The search looks for the biaxial strain in the (001) plane that brings the density of SnO (P4/nmm) to 6.33 g/cm³ within 0.01 g/cm³, using rev-vdW-DF2 calculations in VASP. Each run must use one of the following settings: -1.2, 0, +1.2 and +2.4 %.

At 0 %, the first calculation gives 6.24 g/cm³. So far the value is too low. Given that stretching a crystal usually lowers its density, −1.2 % is run next and produces 6.33 g/cm³. This is within the tolerance, so the search ends.